Sought here is a crystal among 9 films with (010) faces with a surface energy of 0.9 J/m², within 0.1 J/m². Values come from MACE-MPA-0+D3(BJ) in MACE, one candidate at a time.

The mean nearest-neighbour distance of each candidate is known from earlier calculations, as listed below.

| candidate | crystal structure | film | mean nearest-neighbour distance (Å) |
|---|---|---|---|
| ZrHfO4(010) | P2_1/m | 5.4 Å | 2.082 |
| KLaC2O6(010) | Cm | 10.4 Å | 1.545 |
| LaSbO4(010) | Pbcn | 12.9 Å | 2.038 |
| HfTiO4(010) | P2_12_12 | 10.1 Å | 1.904 |
| TaAlO4(010) | Pbcn | 17.1 Å | 1.860 |
| Al3As2P(010) | Imm2 | 17.9 Å | 2.380 |
| Ga3AlN4(010) | Cm | 6.3 Å | 1.868 |
| InSe(010) | Pnnm | 5.5 Å | 2.822 |
| Cd4Te2SeS(010) | Cm | 6.6 Å | 2.617 |

Earlier results for films with (010) faces show that those with a larger mean nearest-neighbour distance mostly have a lower surface energy. This guides the choice. For Cd4Te2SeS(010), the first candidate, the surface energy is 0.4 J/m². Since the result falls short of the target, ZrHfO4(010) follows, with a smaller mean nearest-neighbour distance of 2.082 Å, and yields 1.9 J/m². Linear estimate: a mean nearest-neighbour distance near 2.439 Å. The closest remaining candidate is Al3As2P(010) at 2.380 Å, which yields 0.9 J/m². This is the crystal that was looked for. It meets 0.9 J/m², and the search needed three runs.